The biaxial strain in the (001) plane at which Al5GaAs2P4 (Cm) reaches a target minimum direct gap

We look for the biaxial strain in the (001) plane at which the minimum direct gap of Al5GaAs2P4 (Cm) reaches 1.97 eV within 0.01 eV, and answer this with r2SCAN calculations in VASP. Only the settings -2, -1, 0, +1 and +2 % are open to calculation.

The search begins at +2 %, where the result is 1.75 eV. A first result below the target at the outermost setting leaves only one direction open. The search therefore turns to +1 % and finds 1.89 eV. A straight line through the two latest results crosses the target near +0.4 %. We therefore calculate at 0 %, the nearest setting, and get 1.93 eV. Drawing a straight line through the last two results, we expect the target at about -1.0 %. The nearest setting, -1 %, yields 1.97 eV. The value falls within the tolerance, and the search concludes here.

All runs discussed above appear below, listed in the order in which they ran.

| strain (%) | minimum direct gap (eV) |
|---|---|
| 2 | 1.75 |
| 1 | 1.89 |
| 0 | 1.93 |
| -1 | 1.97 |